# Matching a wanted elastic constant C11 among crystals of space group P-62m

Which of 8 crystals of space group P-62m has an elastic constant C11 of 108 GPa, give or take 20 GPa? To answer this, we calculate the elastic constant C11 of one candidate after another, using PBEsol in the unnamed plane-wave code. For every candidate the mean nearest-neighbour distance is known from earlier calculations, and the table below summarises these values.

```
candidate    mean nearest-neighbour distance (Å)
Zr3Al3NiCu2                                 2.56
TiNbGe                                      2.59
Ta2WN3                                      2.05
Cs5AgTe3                                    3.30
Cu2Si                                       2.46
TiNbSi                                      2.56
BaF2                                        2.64
Ta2MoN3                                     2.05
```

We can guide the search with a trend seen in earlier results for crystals of space group P-62m: where the mean nearest-neighbour distance is larger, the elastic constant C11 is mostly lower.

We start with Zr3Al3NiCu2, whose elastic constant C11 comes out as 223 GPa. Since we are above the target, the next candidate should have a larger mean nearest-neighbour distance. We choose BaF2, whose mean nearest-neighbour distance is 2.64 Å, and get 107 GPa. BaF2 meets the target of 108 GPa with 107 GPa, after two runs.